At which biaxial strain in the (0001) plane does the mean nearest-neighbour distance of Si2Sn (P3m1) come to 2.4758 Å, within 0.0010 Å? I answered this with GFN1-xTB calculations in tblite. The available settings are -3.6, -2.4, -1.2 and 0 %. No runs are possible between or beyond these values.

At 0 %, the first run gave 2.4861 Å. The value so far is too high. Since stretching a crystal usually moves its atoms apart, I moved to -2.4 %, which gave 2.4718 Å. The last two runs put the target at about -1.7 % on a straight line. At -1.2 %, the nearest available setting, I got 2.4781 Å. This search ended without a match. -2.4 % and -1.2 % are next to each other among the available settings, and their results enclose 2.4758 Å, yet both fall outside the tolerance. I record -1.2 % as the closest, with 2.4781 Å. Interpolating linearly between them puts the target at about -1.6 %.